For NbWTe4 (single layer) we ask which biaxial strain in its plane gives a film height of 3.810 Å within 0.008 Å. The answer comes from a series of PBEsol calculations carried out in Quantum ESPRESSO. Keep in mind that runs are possible only at 0, +1, +2 and +4 %.

The starting run at 0 % comes out at 3.841 Å. With the first run at one end of the range giving too high a value, the search can only continue toward the other end. The next step is +1 %, which yields 3.807 Å. This is close enough to 3.810 Å, so the search is complete after two runs. Interpolated between the runs, exactly 3.810 Å corresponds to about +0.91 %.